We determine the biaxial strain in the (001) plane at which the density of Sr2ZrO4 (I4/mmm) reaches 5.035 g/cm³ to within 0.010 g/cm³, using PET-MAD-S 1.6 calculations performed with UPET. The set of settings at which runs were possible comprises 0, +0.8, +1.6 and +2.4 % and no others.

The first run, at 0 %, gives 5.068 g/cm³.

The value obtained so far is too high. Since stretching a crystal usually lowers its density, the next run used +0.8 %, which gave 5.013 g/cm³.

With the target of 5.035 g/cm³ falling between the results for 0 % and +0.8 %, and no further setting available between them, the search ends without a result inside the tolerance. The nearest value, 5.013 g/cm³, is obtained for +0.8 %. By linear interpolation, the target would correspond to approximately +0.48 %.